For Al2Ga3N5 (Cm), we seek the share of Ga replaced by In at which the effective electron mass equals 0.22 mₑ within 0.01 mₑ, using PBEsol calculations in VASP 6.6.1. For reference, the available settings are 0, 33.3, 66.7 and 100 %, and no others.

At 100 %, the first calculation yields 0.11 mₑ. Since the first run already used the outermost setting and fell short, only one side of the range is left to try. With 66.7 %, the value comes out at 0.16 mₑ.

A linear estimate from the last two runs puts the target near 27 %. The closest setting that can be used is 33.3 %, and it gives 0.19 mₑ. Since the change was in the right direction but too small, we continue to 0 %, which yields 0.22 mₑ. That is close enough to the target of 0.22 mₑ, and the search stops here.